Picking out one of the crystals of space group R3m by its effective hole mass

So here's the problem: of 9 crystals of space group R3m, which one has an effective hole mass of 0.32 mₑ, to within 0.03 mₑ? We'll compute the effective hole mass one candidate at a time, with PBEsol in VASP.

We can start from what earlier calculations tell us, namely the band gap of each candidate:

```
candidate	band gap (eV)
SrPH	0.59
K2BrClO6	4.34
BaSnNCl	1.47
Sc2Cd3O6	0.94
Ga4InAs3P2	0.54
YSc4In2N7	0.68
Zn2Cd3Se5	0.55
Y2Al2Ga3N7	0.80
Li3NbTe3S	1.43
```

Among crystals of space group R3m, a larger band gap has mostly gone with a larger effective hole mass in earlier results, so we can use the band gap as a guide.

So we try BaSnNCl first, and the effective hole mass is 0.72 mₑ.

We're over the target, so the next candidate should have a smaller band gap. YSc4In2N7 has 0.68 eV, and it comes out at 0.40 mₑ.

Too high. We go to a smaller band gap and take Ga4InAs3P2, whose band gap is 0.54 eV. That gives 0.10 mₑ.

The value is below the target, so we move to SrPH, with its larger band gap of 0.59 eV. It gives 0.30 mₑ.

This result falls within the tolerance, which makes this crystal the one being looked for.